Tuning the volume per atom of VCo2Si2 (I4/mmm) through the share of Si replaced by Ge

I wanted to find the share of Si replaced by Ge at which VCo2Si2 (I4/mmm) has a volume per atom of 12.088 Å³ (tolerance 0.090 Å³), so I ran the unnamed code with r2SCAN at several settings. The settings available to me are 0, 25, 50, 75 and 100 %, and nothing in between.

I began with 75 %, which gave 13.517 Å³. The value was above the target. Since a single run doesn't show the direction, I made a second one at 50 %, which gave 13.180 Å³. That moved toward the target, though not enough. I continued to 25 % and got 12.862 Å³. The last step went the right way but not far enough, so I went on to 0 %. It gave 12.115 Å³. That falls within the tolerance, so I did not need further runs. It took four runs in all.

Here is the full list of runs, in the order I ran them.

```
share replaced (%)  volume per atom (Å³)
75                                13.517
50                                13.180
25                                12.862
0                                 12.115
```